I tried to identify which of 11 crystals of two elements has a minimum direct gap matching 0.6 eV within 0.1 eV. For this I ran LDA calculations in CP2K, one candidate at a time. For the geometry of each crystal I used structures relaxed earlier with r2SCAN.

Before calculating anything, I listed the known mean atomic mass of every candidate.

| candidate | mean atomic mass (u) |
|---|---|
| SiC (P3m1) | 20 |
| Ga2O3 (Ia-3) | 37 |
| TiO2 (C2/m) | 27 |
| ZnO (zinc blende) | 41 |
| SiGe2 (Imma) | 58 |
| Ga7Te10 (R32) | 104 |
| CaSe (rock salt) | 60 |
| TiO2 (I4_1/amd) | 27 |
| Si3Ge2 (Imm2) | 46 |
| AlF3 (R-3c) | 21 |
| TiO2 (Pbca) | 27 |

Since earlier results for crystals of two elements show that a higher mean atomic mass mostly means a smaller minimum direct gap, I used the mean atomic mass to decide where to look next.

For TiO2 (Pbca), the first candidate, I got a minimum direct gap of 2.1 eV.

The value was too high. I therefore picked Si3Ge2, with a higher mean atomic mass of 46 u, and got 0.4 eV.

The straight line through the two most recent results meets the target at a mean atomic mass of about 44 u. The nearest candidate still left was ZnO (41 u), which gave 0.6 eV.

This crystal matches the target of 0.6 eV within the tolerance, which ended my search.